The question for Pb2TeSe (P4mm) is at which strain along [001] under uniaxial stress its minimum direct gap reaches 0.40 eV, within 0.01 eV. I am answering it with PBEsol calculations in VASP. For this question I am limited to the settings -1, -0.5, 0, +0.5 and +1 %, and I cannot place runs between them.

At 0 % I get 0.37 eV.

This is too low. One run does not tell me which direction to go, so I made a second run at −0.5 %, which gives 0.32 eV.

Fitting a line to the last two runs puts the target at about +0.30 %, so I went to +0.5 % as the nearest setting. It gives 0.42 eV.

I end this search without a setting that fits. The results for the neighbouring settings 0 % and +0.5 % lie on either side of 0.40 eV, yet both fall outside the tolerance. I report +0.5 % as the closest, with 0.42 eV, and note that a straight line between the two results would reach the target at about +0.30 %.